# A search over the thickness of a film with (100) faces for a chosen density of states near the Fermi level of PtRu (Pmn2_1)

The question here is which thickness of a film with (100) faces brings the density of states near the Fermi level of PtRu (Pmn2_1) to 1.762 states/eV per atom within 0.020 states/eV per atom, and we address it with PBEsol in VASP. Runs were possible at 4.1, 5.4, 6.8 and 8.2 Å and at no other settings, which limits the question to these points.

At 6.8 Å, the initial run gives 1.477 states/eV per atom.

That value falls short of the target, but one run alone does not tell which way to move, so we add a run at 8.2 Å, which gives 1.457 states/eV per atom.

Since the last change took the result further from the target, we try 4.1 Å on the other side and obtain 1.771 states/eV per atom.

The value is therefore acceptable, and the search concludes after three runs in total.

Taken together, the runs form the sequence shown in the table below, from first to last.

| thickness (Å) | DOS within 0.2 eV of the Fermi level (states/eV per atom) |
|---|---|
| 6.8 | 1.477 |
| 8.2 | 1.457 |
| 4.1 | 1.771 |